We are given 8 crystals of space group Pmn2_1. We look for one whose minimum direct gap equals 1.8 eV to within 0.1 eV. Each candidate is calculated separately with LDA in FLEUR. The geometries used here come from an earlier relaxation with PBEsol.

The table below gives the known mean atomic mass of every candidate.

| candidate | mean atomic mass (u) |
|---|---|
| Al2SbAs | 62.7 |
| MgZnO2 | 30.4 |
| GePbSeS | 97.7 |
| Al2SeS | 41.2 |
| In2SeS | 85.2 |
| Ga2AsP | 61.3 |
| Al2AsP | 40.0 |
| GaAlN2 | 31.2 |

Among crystals of space group Pmn2_1, a higher mean atomic mass mostly goes with a smaller minimum direct gap. This is known from earlier results. It helps us choose the next candidate.

1. Step 1: calculate Ga2AsP. The result is 0.8 eV.
2. That value is too low. A lower mean atomic mass should help, so we try GaAlN2 (31.2 u). The result is 3.0 eV.
3. A straight line through the last two results puts the target at a mean atomic mass of about 47.6 u. Of the remaining crystals, Al2SeS comes nearest, with 41.2 u. It gives 1.8 eV.

The value matches the target within the tolerance. This crystal is the one sought, found after three runs.